One by one, 11 films that contain arsenic are calculated with LDA in CP2K, with the goal of finding a band gap of 5.2 eV within 0.1 eV.

Each candidate's mean nearest-neighbour distance is known from earlier calculations. These values are shown below.

\begin{tabular}{lrrr}
\hline
candidate & crystal structure & film & mean nearest-neighbour distance (Å) \\
\hline
Al3InBAs5(11-20) & R3m & 7.9 Å & 2.324 \\
CdGeAs2(110) & I-42d & 16.8 Å & 2.451 \\
Al3AsP2(100) & Pmn2\_1 & 3.9 Å & 2.295 \\
NaAsF6(001) & – & 8 Å, F at the surface & 1.797 \\
Al2GaAs2P(010) & Imm2 & 11.9 Å & 2.372 \\
Ni3Bi2As4(111) & – & 10 Å, Bi at the surface & 2.478 \\
CdAs(010) & Pbca & 7.8 Å & 2.538 \\
ZnNiAs2Te2(100) & Pmn2\_1 & 8.7 Å & 2.418 \\
In2AsP(11-20) & P3m1 & 8.4 Å & 2.527 \\
Al2GaAs3(001) & Immm & 11.2 Å & 2.513 \\
Al2InSbAs2(100) & Imm2 & 4.2 Å & 2.447 \\
\hline
\end{tabular}

Within films that contain arsenic, earlier results link a larger mean nearest-neighbour distance to a smaller band gap in most cases, which offers a guide for the search. For CdAs(010), the first candidate, the calculated band gap is 0.7 eV. This is too low, so a crystal with a smaller mean nearest-neighbour distance is chosen next: Al3AsP2(100), with a mean nearest-neighbour distance of 2.295 Å. It gives 2.1 eV. Since the value is too low, we move to a crystal with a smaller mean nearest-neighbour distance, namely NaAsF6(001) at 1.797 Å. Its result is 5.2 eV. The search thus ends with this crystal, which matches the target of 5.2 eV within the tolerance. In total it took three runs.